### Which of the bromine-doped crystals that contain sulfur had the change in volume per atom we wanted

Among 10 bromine-doped crystals that contain sulfur, we looked for a crystal whose change in volume per atom came to 1.861 %, to within 0.050 %, running PBE in GPAW 26.7.0 for one candidate at a time.

The table below gave the distance to the site's neighbours for every candidate, taken from earlier calculations.

| candidate | crystal structure | defect | mean distance to neighbours (Å) |
|---|---|---|---|
| SnS2 | Fd-3m | Br-doped, cell of 24 atoms | 2.9222 |
| Ge2Se3S | C2 | Br-doped, +2% biaxial strain in the (100) plane, cell of 36 atoms | 2.5661 |
| ZnCd3S4 | P-43m | Br-doped, cell of 32 atoms | 2.8506 |
| Hf2S | Cmcm | Br-doped, −0.75% biaxial strain in the (11-20) plane, cell of 24 atoms | 2.7236 |
| AlInS3 | R3c | Br-doped, cell of 30 atoms | 2.9228 |
| LiGaS2 | I-42d | Br-doped, cell of 32 atoms | 2.6233 |
| Hf2CS | R-3m | Br-doped, cell of 28 atoms | 2.8067 |
| Be4Se3S | P-43m | Br-doped, cell of 32 atoms | 2.4892 |
| Al2CS | R3m | Br-doped, cell of 28 atoms | 2.6226 |
| AlCuS2 | I-42d | Br-doped, cell of 32 atoms | 2.9890 |

We relied on a trend from earlier results for bromine-doped crystals that contain sulfur: a larger distance to the site's neighbours mostly came with a larger change in volume per atom.

1. The first candidate was Br-doped AlInS3, and its change in volume per atom came out as 3.203 %.
2. To bring the value down, the next pick had a smaller distance to the site's neighbours. It was Br-doped LiGaS2, whose distance to the site's neighbours was 2.6233 Å, and the result was 2.502 %.
3. The value was too high. Next came Br-doped Be4Se3S, a crystal with a smaller distance to the site's neighbours (2.4892 Å), and it gave 1.842 %.

This was the crystal we wanted, so we stopped there.